## Defect formation energy across sodium vacancies: search for a target value

This search looks for a crystal with a defect formation energy of 4.7 eV, within 0.2 eV, among 11 sodium vacancies. Each candidate in turn gets a PBE calculation in VASP 6.6.1. Earlier calculations provide the following values of the outward shift of the neighbours for the candidates.

```
candidate  crystal structure                                                                 defect  mean outward shift of neighbours (Å)
Na6BrCl5                Cmmm                             Na vacancy (site 3 of 4), cell of 23 atoms                                   0.0
KNaNbSbO6              F-43m                                           Na vacancy, cell of 39 atoms                                   0.1
Na3ICl2                P-3m1                    Na vacancy (next to 3 Cl and 3 I), cell of 23 atoms                                   0.1
NaFeN                 Cmc2_1  Na vacancy, −1% biaxial strain in the (10-10) plane, cell of 23 atoms                                   0.0
NaLiAg6                 C2/m                                           Na vacancy, cell of 31 atoms                                  −0.1
NaBiTeSe                 R3m                                           Na vacancy, cell of 27 atoms                                   0.0
NaCNO                    R3m                                           Na vacancy, cell of 31 atoms                                   0.2
NaCd3                  Fm-3m                                           Na vacancy, cell of 31 atoms                                  −0.3
NaAg2            cubic Laves                                           Na vacancy, cell of 23 atoms                                   0.0
Na3GdBr6                  R3                             Na vacancy (site 2 of 3), cell of 29 atoms                                   0.1
NaBr                    R-3m  Na vacancy, +1.5% biaxial strain in the (111) plane, cell of 31 atoms                                   0.1
```

The search draws on earlier results for sodium vacancies, which show that a larger outward shift of the neighbours mostly comes with a higher defect formation energy.

The first candidate is the Na vacancy in NaBiTeSe, with a defect formation energy of 2.5 eV. To bring the result up toward the target, we choose a larger outward shift of the neighbours: the Na vacancy in KNaNbSbO6 with 0.1 Å, giving 3.9 eV. We next calculate the Na vacancy in NaCNO, whose outward shift of the neighbours of 0.2 Å lies nearest to the estimate of about 0.2 Å from a straight line through the last two results. It gives 4.7 eV. That identifies the crystal in question, which ends the search after three runs.